Among 15 films with (11-20) faces, a crystal is sought whose ionisation energy lies within 0.090 eV of 4.473 eV. The ionisation energy is obtained candidate by candidate from PBEsol calculations in GPAW 26.7.0.

The candidates and their band gaps, as known from earlier calculations, are summarised below.

| candidate | crystal structure | film | band gap (eV) |
|---|---|---|---|
| GePb2C(11-20) | R3m | 4.0 Å | 0.476 |
| AlAgO2(11-20) | R-3m | 8.6 Å | 1.460 |
| GeSn3C2(11-20) | P3m1 | 3.8 Å | 0.626 |
| ScCuS2(11-20) | P3m1 | 7.4 Å | 1.385 |
| MgZnSe2(11-20) | R3m | 4.1 Å | 2.730 |
| Al2CS(11-20) | P3m1 | 5.2 Å | 0.789 |
| MgS(11-20) | wurtzite | 10.1 Å | 3.376 |
| B2CS(11-20) | R3m | 7.2 Å | 0.488 |
| KNaZn2P2(11-20) | – | 8 Å, Na at the surface | 1.496 |
| LaCuO2(11-20) | R-3m | 5.7 Å | 1.743 |
| BeGeAs2(11-20) | P3m1 | 3.8 Å | 1.401 |
| PbSbAsO6(11-20) | P312 | 5.1 Å | 2.833 |
| Li2BrCl(11-20) | P3m1 | 8.0 Å | 5.263 |
| Cs2BrCl(11-20) | R-3m | 7.5 Å | 3.774 |
| LiAlS2(11-20) | P3m1 | 9.4 Å | 2.250 |

The choice among the candidates draws on earlier results for films with (11-20) faces, in which those with a larger band gap mostly also have a higher ionisation energy.

1. The search started from MgS(11-20), for which the calculated ionisation energy is 6.479 eV.
2. As the value is too high, the search moved to a smaller band gap, taking GeSn3C2(11-20) (0.626 eV). The outcome was 4.822 eV.
3. The last result is too high, so a crystal with a smaller band gap was taken next: GePb2C(11-20), with a band gap of 0.476 eV. It gave 4.473 eV.

This crystal meets the requirement, and the search is accordingly closed.